The pressure at which the band gap of ScAl2Ga3N6 (P3m1) reaches 2.56 eV, within 0.01 eV, is sought by calculations with PBE in Quantum ESPRESSO 7.5. No settings other than 0, 2, 4 and 8 GPa were considered in the runs.

The first calculation, at 0 GPa, results in 2.49 eV. A value that is too low was obtained in the first run, which used the extreme setting. Only one side is therefore left, and 4 GPa is run next, giving 2.64 eV. Linear estimation from the last two results gives about 1.9 GPa. At 2 GPa, the nearest setting available, 2.56 eV is obtained. This result lies within the tolerance, so no further runs are made.